Which of the sheets that contain tungsten meets a target ionisation energy

This search looks for an ionisation energy of 5.5 eV, within 0.1 eV, among 8 sheets that contain tungsten, calculating one candidate at a time with PBE0@PBE in GPAW. Before these calculations, all structures had been relaxed with PBE+D3(BJ). The band gap of every candidate is known from earlier calculations:

| candidate | form | band gap (eV) |
|---|---|---|
| WMoTe4 | single layer | 2.31 |
| WSeS | single layer | 3.00 |
| W2SeS3 | 2 layers | 2.54 |
| WMoSe4 | 4 layers | 2.03 |
| WMoS4 | 3 layers | 2.21 |
| W2Se3S | 2 layers | 2.33 |
| WSe2 | 2 layers | 2.40 |
| WS2 | 2 layers | 2.55 |

Within sheets that contain tungsten, earlier results indicate that the ionisation energy is mostly higher where the band gap is larger. This guides which candidate comes next.

Candidate one is WMoS4, at 5.8 eV. This is too high, so the next candidate has a smaller band gap: WMoSe4, at 2.03 eV. It gives 5.4 eV. This crystal is the one sought, and the search ends.